The pressure is to be found at which Ag3Sb (Cu3Au type) has a lattice parameter a of 4.0663 Å, within 0.0100 Å. Calculations are done with PET-OMat-S in UPET 0.3.1. Only the settings 0, 5, 10, 15 and 20 GPa can be used for runs.

A first run at 0 GPa gives 4.2885 Å. The value so far is too high. Since pressure usually shortens the lattice parameters, 5 GPa was run next. It gave 4.2085 Å. The last two runs, joined by a straight line, point to about 13.9 GPa. At 15 GPa, the nearest available, 4.1003 Å is obtained. A linear estimate from the last two runs puts the target near 18.1 GPa. The closest setting available is 20 GPa, which gives 4.0603 Å. The target of 4.0663 Å is met within the tolerance. The search is complete after four runs.